## Adjusting the biaxial strain in the (0001) plane to reach a target strain normal to the plane in NiSb (NiAs type)

The task was to determine the biaxial strain in the (0001) plane that brings the strain normal to the plane of NiSb (NiAs type) to 1.661 % within 0.100 %. I used MACE-MPA-0 in MACE for this. The calculations can only be carried out at -2, -1, +1 and +2 %, so the answer is limited to these settings.

At -1 %, the first calculation gave 0.759 %.

It is known that a crystal that is stretched in a plane usually gets thinner across it. As the value was too low, the next run used -2 %, and the result was 1.660 %.

As this is within the tolerance, no further runs were needed. The search took two runs in total.